Using rSCAN in GPAW 26.7.0, we calculate the minimum direct gap of one candidate after another from 10 crystals of space group Imm2 until one comes within 0.08 eV of 2.46 eV. The calculations use structures that had previously been relaxed with PBEsol.

For each candidate we already know the mean atomic mass, as listed below.

| candidate | mean atomic mass (u) |
|---|---|
| AlGaInP3 | 50.7 |
| AlGa2As3 | 65.2 |
| Al3As2P | 43.6 |
| Al2GaAsP2 | 43.4 |
| In3As2P | 87.5 |
| BaSrTi2O6 | 41.7 |
| SrTi2PbO6 | 48.7 |
| SiGe | 50.4 |
| Ga3As2P | 65.0 |
| SrCaTi2O6 | 31.9 |

For crystals of space group Imm2, previous results indicate that the minimum direct gap is mostly smaller where the mean atomic mass is higher. The search makes use of this when choosing the next crystal.

For the first candidate, AlGa2As3, the minimum direct gap comes out at 1.39 eV. As the result lies below the target, the next choice is Al3As2P, with a lower mean atomic mass of 43.6 u. It gives 1.92 eV. The result is below the target. We therefore move to a lower mean atomic mass and take SrCaTi2O6 (31.9 u), which gives 2.70 eV. From the last two results, a straight line suggests a mean atomic mass of about 35.5 u. The remaining candidate closest to this is BaSrTi2O6 (41.7 u), giving 2.41 eV. This crystal meets the requirement, and the search is complete.